A crystal is sought among 12 films with (11-20) faces that contain selenium whose ionisation energy lies within 0.060 eV of 4.635 eV. The candidates are calculated in turn with PBEsol, run in VASP 6.6.1. Values of mean nearest-neighbour distance, known from earlier calculations, are as follows for each candidate.

```json
[
  {"candidate": "Mg4TeSeS2(11-20)", "crystal structure": "P3m1", "film": "8.4 Å", "mean nearest-neighbour distance (Å)": 2.46},
  {"candidate": "Cd2Pb3Te4Se(11-20)", "crystal structure": "R-3m", "film": "6.6 Å", "mean nearest-neighbour distance (Å)": 2.86},
  {"candidate": "Li2In2SeS3(11-20)", "crystal structure": "–", "film": "8 Å, Se at the surface", "mean nearest-neighbour distance (Å)": 2.48},
  {"candidate": "Cd2HgTe2Se(11-20)", "crystal structure": "P3m1", "film": "6.8 Å", "mean nearest-neighbour distance (Å)": 2.69},
  {"candidate": "SnPb4Te4Se(11-20)", "crystal structure": "R3m", "film": "9.1 Å", "mean nearest-neighbour distance (Å)": 2.96},
  {"candidate": "Ca4Sb2Se(11-20)", "crystal structure": "P-6m2", "film": "5.0 Å", "mean nearest-neighbour distance (Å)": 2.88},
  {"candidate": "CdHgSeS(11-20)", "crystal structure": "R3m", "film": "6.4 Å", "mean nearest-neighbour distance (Å)": 2.52},
  {"candidate": "Zn3SeS2(11-20)", "crystal structure": "R3m", "film": "5.8 Å", "mean nearest-neighbour distance (Å)": 2.29},
  {"candidate": "MgPbSe2(11-20)", "crystal structure": "R-3m", "film": "8.1 Å", "mean nearest-neighbour distance (Å)": 2.64},
  {"candidate": "ZnHgSeS(11-20)", "crystal structure": "R3m", "film": "4.1 Å", "mean nearest-neighbour distance (Å)": 2.34},
  {"candidate": "ZnHgTeSe(11-20)", "crystal structure": "P3m1", "film": "12.9 Å", "mean nearest-neighbour distance (Å)": 2.52},
  {"candidate": "MgZn3Se2S2(11-20)", "crystal structure": "P3m1", "film": "3.9 Å", "mean nearest-neighbour distance (Å)": 2.31}
]
```

For films with (11-20) faces that contain selenium, earlier results suggest that a larger mean nearest-neighbour distance usually comes with a lower ionisation energy, so the choice follows that trend.

The search begins with Mg4TeSeS2(11-20), and the result is 5.803 eV. The value is too high. Moving to a larger mean nearest-neighbour distance, we calculate Cd2Pb3Te4Se(11-20), whose mean nearest-neighbour distance is 2.86 Å, and obtain 4.641 eV. The search ends with Cd2Pb3Te4Se(11-20), which gives 4.641 eV, close enough to 4.635 eV. This took two runs.